**Finding the number of layers at which HfSeS (P3m1) reaches a target minimum direct gap**

At which number of layers does the minimum direct gap of HfSeS (P3m1) come to 1.60 eV, within 0.01 eV? This was determined from PBE+D3(BJ) calculations in VASP. Only the settings 1, 2, 3 and 4 layers are accessible in the present set of runs.

Our initial setting of 2 layers gives 1.56 eV.

This is too low. Since one run does not show which direction to take, a second run was made at 1 layer, giving 1.60 eV. This lies within the tolerance, and the search for 1.60 eV ended after two runs.